The question here is which of 10 crystals of space group R3 that contain oxygen has a minimum direct gap of 2.6 eV, within 0.1 eV, with the minimum direct gap calculated for one candidate at a time at the PBE level in CP2K.

The table below gives the mean atomic mass of each candidate, which is known beforehand.

| candidate | mean atomic mass (u) |
|---|---|
| AlGa3O6 | 33.2 |
| Ga3InO6 | 42.0 |
| Mg2ZrTiO6 | 28.4 |
| Na2TiMoO6 | 28.6 |
| Lu2GaInO6 | 63.0 |
| Cd2SiGeO6 | 42.2 |
| Mg2TiSnO6 | 31.1 |
| LiNbAgSbO6 | 42.5 |
| Na2HfMoO6 | 41.6 |
| NaLiBi2O6 | 54.4 |

For crystals of space group R3 that contain oxygen, earlier results show that the mean atomic mass and the minimum direct gap mostly move in opposite directions, with a higher mean atomic mass usually coinciding with a smaller minimum direct gap, and the search made use of this. The first candidate is Mg2ZrTiO6, whose minimum direct gap comes out as 3.8 eV. Too high a result leads next to LiNbAgSbO6, whose mean atomic mass of 42.5 u is higher, and the calculation gives 1.4 eV. A straight line through the last two points indicates a mean atomic mass of about 35.4 u, and AlGa3O6, whose mean atomic mass of 33.2 u is the nearest among the rest, returns 3.2 eV. As the result exceeds the target, the search turns to a crystal with a higher mean atomic mass, namely Na2HfMoO6 (41.6 u), and obtains 1.7 eV. In this case the search was unsuccessful. Its guiding rule and the data gathered indicate that the wanted crystal would have a mean atomic mass between 33.2 u and 41.6 u. Because no untested candidate lies within that interval, the search stopped at this point, with AlGa3O6's value of 3.2 eV as the nearest result.